# Finding the biaxial strain in the (010) plane that gives FeCoNi2 (Cmmm) a set density

Quantum ESPRESSO calculations with PBEsol guide the search. The target is a density of 9.00 g/cm³ for FeCoNi2 (Cmmm), within 0.01 g/cm³. We vary the biaxial strain in the (010) plane. The runs exist for -0.5, 0, +0.5 and +1 %, and for no other settings.

The search starts at -0.5 %, with a result of 9.13 g/cm³. Our current result is too high. Because stretching a crystal usually lowers its density, we choose +0.5 % next. That run gives 9.04 g/cm³. A straight line through the last two runs reaches the target at about +0.94 %. The nearest available setting is +1 %. It gives 9.00 g/cm³. We are within the tolerance now, and the search stops after three runs.

The table lists every run above in the order it was made.

| strain (%) | density (g/cm³) |
|---|---|
| -0.5 | 9.13 |
| 0.5 | 9.04 |
| 1 | 9.00 |